For MoTeS (R3m), we look for the biaxial strain in the (0001) plane that gives a band gap of 0.62 eV (within 0.01 eV). Calculations with G0W0@PBEsol in VASP 6.6.1 will tell us. The structures used here were not relaxed with the same method. They had been relaxed with PBE+D3(BJ) first. The answer must come from the settings we can actually run. Those are 0, +1.2, +2.4 and +3.6 %, and only those.

We start at 0 %. The result is 0.64 eV. The first run sat at the edge of the available settings. Its result was too high, so every remaining candidate lies on one side. We try +2.4 % and get 0.58 eV. Fit a straight line to the last two points. The target falls at roughly +0.8 %. So we run at +1.2 %, the nearest setting. We get 0.62 eV. This is close enough to the target of 0.62 eV. We stop here.